Dependence of the band gap of CdS (wurtzite) on pressure

This search addresses the pressure at which CdS (wurtzite) attains a band gap of 2.79 eV (tolerance 0.01 eV), using GPAW at the TASK level. All calculations were carried out on structures previously relaxed with PBEsol. No settings other than 0, 2, 4 and 6 GPa were available for the calculations.

An initial run at 0 GPa yields 2.72 eV.

The value from the first run at an extreme setting was found to be too low, which left settings on one side only. 2 GPa was taken next and gave 2.79 eV.

The target of 2.79 eV is thus met within the tolerance, and no further runs were required.